Using r2SCAN in VASP, runs on TiN (rock salt) are made at several values of strain along [110] under uniaxial stress until the Fermi velocity comes to 7.166 ×10⁵ m/s, within 0.004 ×10⁵ m/s. Calculations could be carried out only at the following settings: -1, -0.5, 0, +0.5 and +1 %.

The first run, at 0 %, gave 7.202 ×10⁵ m/s. As the value is too high and the direction is not yet known, a second point was calculated at −0.5 %. The result was 7.209 ×10⁵ m/s. Since the previous step led away from the target, +0.5 % was tried on the other side. The result was 7.169 ×10⁵ m/s. This meets the target of 7.166 ×10⁵ m/s: at +0.5 %, the result is 7.169 ×10⁵ m/s. The search took three runs.

A complete record of the runs, arranged in the order in which they were performed, is given below.

```json
[
  {"strain (%)": 0, "mean Fermi velocity (×10⁵ m/s)": 7.202},
  {"strain (%)": -0.5, "mean Fermi velocity (×10⁵ m/s)": 7.209},
  {"strain (%)": 0.5, "mean Fermi velocity (×10⁵ m/s)": 7.169}
]
```